### B5As2P3 (R3m): locating a target density as a function of biaxial strain in the (0001) plane

The biaxial strain in the (0001) plane at which the density of B5As2P3 (R3m) reaches 3.91 g/cm³, within 0.01 g/cm³, is determined from GFN1-xTB calculations performed with tblite 0.8.0. The search was confined to the discrete settings 0, +1, +2 and +3 %.

A value of 3.84 g/cm³ results from the initial calculation at +2 %.

The current value was too low. Given that stretching a crystal usually lowers its density, a run at 0 % was carried out, and 3.97 g/cm³ was found.

A straight line through the last two runs reaches the target at about +0.9 %. The nearest available setting, +1 %, gives 3.91 g/cm³.

The result falls within the tolerance, and the search was terminated at this point.